### Finding the biaxial strain in the (001) plane that gives In4SbAsP2 (P-4m2) a set maximum zone-centre phonon frequency without LO shift

At which biaxial strain in the (001) plane does the maximum zone-centre phonon frequency without LO shift of In4SbAsP2 (P-4m2) come to 328.3 cm⁻¹, within 1.0 cm⁻¹? We find out with GFN1-xTB in tblite. The runs exist for -1.5, -0.75, 0, +0.75 and +1.5 %, and for no other settings.

At 0 % the calculation gives 332.9 cm⁻¹. The result lies too high. A single run cannot show the trend. We test -0.75 % and get 337.6 cm⁻¹. The last two runs give a linear estimate of about +0.73 %. We choose +0.75 %, the closest setting, and find 328.3 cm⁻¹. This is close enough. We end the search here.

Here are all the runs in order.

\begin{tabular}{lr}
\hline
strain (\%) & max. phonon at Γ, no LO shift (cm⁻¹) \\
\hline
0 & 332.9 \\
-0.75 & 337.6 \\
0.75 & 328.3 \\
\hline
\end{tabular}